The aim here is to find the biaxial strain in the (001) plane at which ZrTiWSi6 (P2) attains a mean nearest-neighbour distance of 2.584 Å, to within 0.003 Å. The mean nearest-neighbour distance is computed with r2SCAN in VASP. Calculations are available only at the following settings: -1.5, -0.75, 0, +0.75 and +1.5 %.

A first calculation at 0 % gives a value of 2.552 Å.

The current value is too low, and the physics offers a clear guide here: stretching a crystal usually moves its atoms apart. Following this, the search turns to +1.5 %, where the value is 2.582 Å. This meets the target of 2.584 Å within the tolerance, which concludes the search after two runs.